## Searching crystals that contain barium for one with the wanted formation energy

To find a crystal with a formation energy of -3.06 eV/atom (within 0.10 eV/atom) among 16 crystals that contain barium, I ran PBE calculations in SIESTA, one candidate after another.

Earlier calculations already give us the volume per atom for every candidate, listed here:

| candidate | volume per atom (Å³) |
|---|---|
| Ba2SrZr3O9 (P-3m1) | 14.94 |
| Ba2NbSnO6 (P4/mmm) | 15.08 |
| BaSr2Ti3O9 (P4/mmm) | 12.46 |
| BaLaSn2O6 (R32) | 15.41 |
| Ba2AgIO6 (Fm-3m) | 15.86 |
| Ba3HfTi2O9 (Pmm2) | 13.94 |
| BaCaTiNbO6 (Pmmm) | 13.00 |
| BaSnSeO2 (P4/mmm) | 20.27 |
| BaLi5 (P6/mmm) | 28.24 |
| Ba3Zr2Te3S4 (I4mm) | 32.50 |
| Ba2HfTiO6 (P4/mmm) | 14.01 |
| BaLa2Cu2O6 (I4/mmm) | 14.44 |
| BaSrZrPbO6 (F-43m) | 15.53 |
| Ba3Cd2Bi3 (P-4m2) | 38.95 |
| BaLaMn2Sb4 (I4mm) | 28.62 |
| BaSrHfTiO6 (F-43m) | 13.61 |

Earlier results for crystals that contain barium show that those with a larger volume per atom mostly have a higher formation energy, and I used that to guide the choice. I started with BaLaSn2O6, which came out at -2.26 eV/atom. That is too high, so the next candidate had a smaller volume per atom: BaCaTiNbO6, at 13.00 Å³. It gave -3.07 eV/atom. With -3.07 eV/atom, BaCaTiNbO6 is within range of -3.06 eV/atom, which ended the search after two runs.